# Barium vacancies: selection of a candidate by defect formation energy

Calculations with PBEsol, performed in Quantum ESPRESSO for one candidate at a time, are used to find which of 16 barium vacancies has a defect formation energy of 2.885 eV to within 0.300 eV.

Values of the outward shift of the neighbours from earlier calculations are listed below for all candidates.

\begin{tabular}{lrrr}
\hline
candidate & crystal structure & defect & mean outward shift of neighbours (Å) \\
\hline
BaRh2As2 & I4/mmm & Ba vacancy, cell of 24 atoms & -0.023 \\
BaSi2 & P6/mmm & Ba vacancy, cell of 35 atoms & 0.014 \\
BaSrNiAsO6 & F-43m & Ba vacancy, cell of 39 atoms & 0.050 \\
BaTiO3 & cubic perovskite & Ba vacancy, cell of 34 atoms & 0.039 \\
Ba4As3 & I-43d & Ba vacancy, cell of 27 atoms & 0.001 \\
BaSi & Cmcm & Ba vacancy, cell of 27 atoms & -0.018 \\
BaPd2As2 & P4/mmm & Ba vacancy, cell of 29 atoms & -0.014 \\
Ba3CdF8 & Pm & Ba vacancy (site 1 of 3), cell of 23 atoms & 0.219 \\
BaSrZrNbO6 & F-43m & Ba vacancy, cell of 39 atoms & 0.074 \\
BaPtSi3 & I4mm & Ba vacancy, cell of 24 atoms & -0.075 \\
Ba2ZrTaO6 & P4/mmm & Ba vacancy, cell of 29 atoms & 0.074 \\
Ba2TiNbO6 & P4/mmm & Ba vacancy, cell of 29 atoms & 0.039 \\
Ba2ZrHfO6 & P4/mmm & Ba vacancy, cell of 29 atoms & 0.093 \\
Ba2ZnGe2O7 & P-42\_1m & Ba vacancy, cell of 23 atoms & 0.218 \\
Ba2SrTi3O9 & P4mm & Ba vacancy (site 2 of 2), cell of 29 atoms & 0.023 \\
BaMnO3 & P6\_3/mmc & Ba vacancy (site 2 of 2), cell of 39 atoms & 0.022 \\
\hline
\end{tabular}

For barium vacancies, earlier results indicate that the defect formation energy is mostly higher where the outward shift of the neighbours is larger. This trend is used to choose the next candidate. For the Ba vacancy in Ba3CdF8, the first candidate, the defect formation energy comes out as 12.579 eV. As the result exceeds the target, the next candidate should have a smaller outward shift of the neighbours. The Ba vacancy in Ba4As3, at 0.001 Å, is chosen and yields 1.831 eV. A linear estimate from the two latest results gives an outward shift of the neighbours of approximately 0.022 Å. Of the candidates not yet calculated, the Ba vacancy in BaMnO3 lies nearest at 0.022 Å, and it yields 7.877 eV. According to a linear estimate based on the last two results, the target corresponds to an outward shift of the neighbours of about 0.005 Å. The Ba vacancy in BaSi2, at 0.014 Å, is the closest candidate remaining and gives 3.090 eV. It is thus the crystal that was sought, and the search ends here.